At what share of Cu replaced by Zn is the mean nearest-neighbour distance of SrCu5 (P6/mmm) equal to 2.6966 Å, within 0.0070 Å? We settle this with PET-OMAD-S calculations in UPET. Only the settings 0, 40, 60, 80 and 100 % can actually be computed here.

Starting at 80 %, we obtain 2.6461 Å. The value is too low, and one run alone does not show the direction, so we add a run at 40 %. Result: 2.6072 Å. The value moved away from the target, so the next run is at 100 %, in the opposite direction, giving 2.7001 Å. This lands close enough to 2.6966 Å, and we stop. Interpolated between the runs, the setting for exactly 2.6966 Å comes out near 98.7 %.